### Finding the biaxial strain in the (001) plane at which SiGeO4 (Cmmm) reaches a target minimum direct gap

Find the biaxial strain in the (001) plane at which SiGeO4 (Cmmm) has a minimum direct gap of 2.80 eV, within 0.02 eV. The runs use PBE in GPAW. Only the settings -1.5, -0.75, 0, +0.75 and +1.5 % can be used for runs.

Start at 0 %: the result is 2.60 eV. The value is below the target, but one point gives no direction. A second run at +1.5 % gives 2.44 eV.

The last two runs, joined by a straight line, meet the target at about -1.87 %. At -1.5 %, the nearest setting, the result is 2.79 eV. This matches 2.80 eV within the tolerance, which ends the search.